I wanted to find the biaxial strain in the (001) plane at which Ni4SiGeO8 (F-43m) has a mean nearest-neighbour distance of 1.8091 Å, give or take 0.0010 Å, and used CHGNet 0.3.0 in the chgnet package to get there. For this I'm restricted to runs at -4.5, -3, -1.5 and 0 %.

At 0 % the first calculation gives 1.8276 Å. At this point the value is too high. Since stretching a crystal usually moves its atoms apart, I moved to -3 %, which gave 1.8095 Å. Since this is within the tolerance, I ended the search here.